### The density of states near the Fermi level of VSnSe2S2 (P3m1) as a function of biaxial strain in the (0001) plane

This section follows a search for the biaxial strain in the (0001) plane at which the density of states near the Fermi level of VSnSe2S2 (P3m1) equals 0.49 states/eV per atom within 0.01 states/eV per atom, using PBE+D3(BJ) in VASP 6.6.1. The calculations can only be run at the following settings: -1, 0, +1 and +2 %.

A first calculation at 0 % yields 0.37 states/eV per atom. The result is too low, but from one point we cannot yet see the direction. A second run at +2 % gives 0.48 states/eV per atom. This is within the tolerance of the target, so the search ends here.